The question is which share of Ta replaced by Nb brings the band gap of TaAsO5 (Pnma) to 2.444 eV, within 0.050 eV. Calculations with PBE in SIESTA answer it. The set of possible settings is limited to 0, 25, 50, 75 and 100 %.

First setting: 0 %. Result: 2.940 eV.

The first setting lay at the edge of the range. The resulting value was too high. The search could only continue in one direction. It continued with 25 %. The value there is 2.612 eV.

Right direction, too small a step. The next setting is 50 %. It yields 2.600 eV.

The result moved toward the target but did not reach it. A further step, to 75 %, gives 2.337 eV.

Settings 50 % and 75 % are neighbours. Their results enclose 2.444 eV. Neither is within the tolerance. The nearest result belongs to 75 %: 2.337 eV. A linear estimate gives about 65 %.